My question here is which of 11 crystals of three elements reaches a minimum direct gap of 5.21 eV, with a tolerance of 0.20 eV. I answered it by calculating candidates one after another with optB88-vdW in VASP.

The following table summarises the formation energy of each candidate, taken from calculations carried out earlier.

| candidate | structure | formation energy (eV/atom) |
|---|---|---|
| ZrSeS | P3m1 | -1.59 |
| HfAlAu | half-Heusler | -0.56 |
| TiPtSi | half-Heusler | -0.92 |
| ZrPtSi | half-Heusler | -1.01 |
| Sr2AuAs | Heusler | -1.10 |
| MgP2O6 | C2/m | -2.37 |
| SrTiO3 | R3c | -3.51 |
| ZrAsBr | P3m1 | -1.11 |
| GaAlN2 | R-3m | -0.80 |
| YAlO3 | P6_3/mmc | -3.62 |
| YAlO3 | R-3c | -3.70 |

In earlier results for crystals of three elements, the formation energy and the minimum direct gap have mostly moved in opposite directions, a higher formation energy going with a smaller minimum direct gap. I follow this trend in picking the next candidate.

A first calculation, for SrTiO3, gives 2.05 eV. As the value is too low, I went on to YAlO3 (R-3c), whose formation energy of -3.70 eV/atom is lower. The calculation gives 5.14 eV. The search is over: this is the crystal that meets the target of 5.21 eV.